To determine which of 15 crystals of three elements has a minimum direct gap of 2.27 eV (tolerance 0.10 eV), successive r2SCAN+rVV10 calculations were performed in VASP, one candidate at a time. All calculations were carried out on structures relaxed beforehand with LDA. Below, the candidates are listed together with their previously known mean atomic mass.

| candidate | structure | mean atomic mass (u) |
|---|---|---|
| HfTi3O8 | P2/m | 37.5 |
| Cd5Hg3Te8 | Pm | 136.5 |
| CuPN2 | I-42d | 30.6 |
| Zn4TeO7 | F-43m | 41.8 |
| Si5SnC6 | P3m1 | 27.6 |
| RbLiO | P6_3/mmc | 36.1 |
| Ge3SnO8 | C2/m | 38.7 |
| ZrTiO4 | P2_1 | 33.8 |
| MgGeN2 | Pna2_1 | 31.2 |
| Ga3AlAs4 | Cm | 67.0 |
| MgPbS2 | R3m | 73.9 |
| HgPbS2 | R3m | 118.0 |
| In4AsP3 | Amm2 | 78.4 |
| Sc7InN8 | Cmmm | 33.8 |
| ZnAl2O4 | spinel | 26.2 |

Earlier data for crystals of three elements suggest that the mean atomic mass and the minimum direct gap vary in opposite directions: where the mean atomic mass is higher, the minimum direct gap is mostly smaller. The choice of candidates followed this pattern. We began with Cd5Hg3Te8, for which the minimum direct gap was calculated to be 0.53 eV. Since the value was too low, In4AsP3 was calculated next, its mean atomic mass of 78.4 u being lower. The result was 0.94 eV. The result lies below the target. The next candidate, Zn4TeO7, has a lower mean atomic mass (41.8 u) and gave 0.36 eV. Against expectation, Zn4TeO7 took the value further from the target. The mean atomic mass therefore does not determine the outcome on its own, and the search proceeded. With the result below the target, the search moved to Si5SnC6, whose mean atomic mass is lower at 27.6 u, and obtained 2.78 eV. Fitting a straight line to the last two results suggests a mean atomic mass of roughly 30.6 u. CuPN2, at 30.6 u, is the closest of the candidates left and gave 2.34 eV. This crystal thus satisfies the target of 2.27 eV and concludes the search.